Out of 14 crystals of space group P4/mmm that contain sulfur, one is sought whose maximum zone-centre phonon frequency without LO shift equals 70.9 cm⁻¹ within 10.0 cm⁻¹. The maximum zone-centre phonon frequency without LO shift is computed candidate by candidate with SevenNet-0 in SevenNet. The starting point is the bulk modulus of each candidate, taken from earlier calculations. The table lists them.

| candidate | bulk modulus (GPa) |
|---|---|
| CaSnSO2 | 106.63 |
| K2TaNbS6 | 67.31 |
| SrSnSO2 | 104.73 |
| Pb2SeS | 46.51 |
| TiSnSO2 | 116.49 |
| Ca2SO | 67.25 |
| Zr2SN | 190.91 |
| LaTiSO2 | 143.07 |
| CaYPS | 72.85 |
| GePb3S4 | 47.33 |
| TiCdSO2 | 146.10 |
| BaHfSO2 | 138.64 |
| CaYSbS | 52.35 |
| BaSnSO2 | 100.64 |

Among crystals of space group P4/mmm that contain sulfur, the bulk modulus and the maximum zone-centre phonon frequency without LO shift mostly rise together, according to earlier results. The search uses this relation.

First, TiCdSO2 is examined. Its maximum zone-centre phonon frequency without LO shift is 427.8 cm⁻¹.

The result is above the target. Moving to a lower bulk modulus leads to Pb2SeS, whose bulk modulus is 46.51 GPa. The calculation gives 69.3 cm⁻¹.

With this result the sought crystal is found. The search is complete.